## A search among crystals of space group R-3 that contain carbon for a prescribed minimum direct gap

The question addressed is which of 11 crystals of space group R-3 that contain carbon reaches a minimum direct gap of 5.127 eV, within 0.200 eV. The minimum direct gap is obtained candidate by candidate from r2SCAN calculations in GPAW 26.7.0. Known values of the mean atomic mass are listed for each candidate in the table below.

```
candidate  mean atomic mass (u)
CaZnC2O6                   22.5
CaMgC2O6                   18.4
MgCdC2S6                   35.3
Na2MgC2O6                  17.3
ZnCdC2O6                   29.8
NaAuC2N2                   45.3
CdHgC2S6                   52.9
KAuC2N2                    48.0
MgAg2C2O6                  32.7
CsAuC2N2                   63.7
CaHgC2O6                   36.1
```

Since earlier results for crystals of space group R-3 that contain carbon show a smaller minimum direct gap mostly where the mean atomic mass is higher, the candidates are chosen with this in view.

The first candidate is KAuC2N2, with a calculated minimum direct gap of 2.870 eV.

This is too low, so a crystal with a lower mean atomic mass is taken next. The choice is ZnCdC2O6, with a mean atomic mass of 29.8 u, and it gives 4.743 eV.

Drawing a straight line through the two most recent results, one expects the target at a mean atomic mass of roughly 26.1 u. Among those left, CaZnC2O6 (22.5 u) is nearest, and its result is 5.670 eV.

No untried candidate has a mean atomic mass between 22.5 u and 29.8 u, which is the range indicated by the results so far and by the rule guiding the search. The search is therefore closed after three runs. The closest result was 4.743 eV, for ZnCdC2O6.